For Sr4PtO6 (R-3c), the strain along [1-100] under uniaxial stress is varied until the volume per atom comes to 15.471 Å³ within 0.010 Å³, with each run calculated by SevenNet-0 in SevenNet 0.13.0. At present, the calculations can be carried out at -2, -1, 0, +1 and +2 % only.

At 0 %, the first result is 15.341 Å³. At present the value is too low. Physics tells us that stretching a crystal usually gives it more volume, so +2 % comes next. Its result is 15.470 Å³. Here the result falls within the tolerance around the target 15.471 Å³, and the search ends.